At which pressure does the minimum direct gap of NaBiO2 (P4mm) reach 1.06 eV, within 0.03 eV? Calculations with PBE in FLEUR MaX-R8.1 answer the question. Calculations are available only at 0, 2.5, 5 and 7.5 GPa.

A first run at 0 GPa yields 1.58 eV. At the first setting, which lies at the edge of the range, the value was too high. The search continues on the only side left, with 2.5 GPa, and the result is 1.30 eV.

Drawing a straight line through the last two results puts the target near 4.6 GPa. The run is made at 5 GPa, the nearest available setting, and gives 1.16 eV. On a straight line through the last two runs, the target falls at roughly 6.8 GPa. The next run is therefore at 7.5 GPa, which gives 1.06 eV. This meets the target: at 7.5 GPa the value is 1.06 eV, close enough to 1.06 eV. The search took four runs.

The runs are listed here in the order in which they were made.

| pressure (GPa) | minimum direct gap (eV) |
|---|---|
| 0 | 1.58 |
| 2.5 | 1.30 |
| 5 | 1.16 |
| 7.5 | 1.06 |